To find the pressure at which MgS (P6_3mc) has a minimum direct gap of 3.544 eV (within 0.020 eV), calculations were run with PBEsol using VASP. Calculations exist at 0, 1.5, 3, 4.5 and 6 GPa. Settings in between were not run.

The first setting tried is 6 GPa, and the result is 3.748 eV. The first run used a setting at one end of the available range, and its value came out too high. Only settings on one side of it remain, so the next run uses 3 GPa. It gives 3.552 eV. The result is within the tolerance, so the search stops here.